### AlBSbP (P3m1): choosing the strain along [0001] under uniaxial stress to reach a given mean nearest-neighbour distance

At what strain along [0001] under uniaxial stress does the mean nearest-neighbour distance of AlBSbP (P3m1) come to 2.197 Å, within 0.001 Å? Calculations with MACE-MPA-0 in MACE provide the answer. I could run the calculations only at the following settings: 0, +0.8, +1.6 and +2.4 %.

My first calculation was made at +1.6 % and gave 2.193 Å. The last result was too low, and because stretching a crystal usually moves its atoms apart, the following run used +2.4 %. It returned 2.196 Å. With this value inside the tolerance, I ended the search, having made two runs.